# Search over pressure for the change in volume per atom of Fe (bcc)

For Fe (bcc), the pressure giving a change in volume per atom of -3.738 %, within 0.200 %, was sought. The runs used EAM in LAMMPS 22 Jul 2025. Runs were available for 2, 4, 6 and 8 GPa, and only for these.

The run at 4 GPa came first and yielded -2.138 %. The value was above the target. With one run only the direction was unknown, so 8 GPa was tried next, giving -4.069 %.

Since the results at 4 GPa and 8 GPa bracketed the target, the next run was at 6 GPa, which lies between them. The result was -3.125 %. For the target of -3.738 %, the search stopped at the neighbouring settings 6 GPa and 8 GPa, whose results lay on opposite sides of it and outside the tolerance. Of these, 8 GPa came closer, with -4.069 %. A straight-line estimate between the two gave about 7.3 GPa.